Using PBE in VASP, we calculate the band gap of 8 crystals that contain potassium one by one until a value of 1.61 eV, within 0.08 eV, is found. Earlier calculations give the formation energy for every candidate, as listed in the following table.

```
candidate   structure  formation energy (eV/atom)
KScTaBiO6        P4mm                       -2.19
K4ZnSeC           R3m                        0.00
KBe2BCl2O3        R32                       -2.36
K2SnBr6        P2_1/c                       -1.29
K2SeBr6         Fm-3m                       -0.99
KCu2AuO2         Imm2                       -0.39
K2TeBr6         Fm-3m                       -1.11
K3ErI6          Fm-3m                       -1.44
```

For crystals that contain potassium, earlier results indicate that the band gap is mostly smaller where the formation energy is higher. This trend guides the search. K4ZnSeC is calculated first and gives a band gap of 0.00 eV. The value is too low. We therefore turn to K2SeBr6, whose formation energy is lower at -0.99 eV/atom, and obtain 1.67 eV. With a result matching 1.61 eV, this crystal is the one sought, identified after two runs.